Which of 14 crystals of space group R-3m has an elastic constant C12 of 136.5 GPa, within 5.0 GPa? The elastic constant C12 is calculated with SevenNet-0 in SevenNet, one candidate at a time.

The table lists the mean nearest-neighbour distance of each candidate, as obtained in earlier calculations.

```
candidate,mean nearest-neighbour distance (Å)
Al4CoNi2Ru,2.492
LiScF4,2.124
YbPbTe2,3.211
Ni4RuSi10,2.350
ZnPbTe2,3.012
Sn2TeSe,3.079
TiNb2C,2.384
Fe2CoNi,2.509
LiTlF4,2.094
Mg6As3P,2.638
YSc4N5,2.286
Ba2Pt3O8,2.138
NaAg4Sn2,2.894
Ba2TeO,3.058
```

For crystals of space group R-3m, earlier results link a larger mean nearest-neighbour distance mostly to a lower elastic constant C12. The search uses this to choose candidates.

For Ba2TeO, the first candidate, the elastic constant C12 is 61.0 GPa. Since the value is too low, the search moves to a smaller mean nearest-neighbour distance: TiNb2C (2.384 Å), giving 145.6 GPa. A linear estimate from the last two results places the target near a mean nearest-neighbour distance of 2.456 Å. The closest remaining candidate is Al4CoNi2Ru, at 2.492 Å, giving 138.1 GPa. After three runs, Al4CoNi2Ru meets the target with 138.1 GPa.